The band gap of Ba2In2O5 (Ima2) is to be brought to 1.03 eV, within 0.01 eV, by choosing the strain along [100] under uniaxial stress. PBEsol calculations in GPAW are used. Runs can be made at -2.25, -1.5, -0.75 and 0 % only.

The search starts at 0 %. This gives 0.93 eV. A result that is too low at an extreme setting leaves settings on one side only. The search therefore continued with -0.75 %. This run gave 0.96 eV. A straight line through the last two runs reaches the target at about -2.50 %. The nearest available setting is -2.25 %. It gives 1.03 eV. The result lies within the tolerance. No further runs were needed.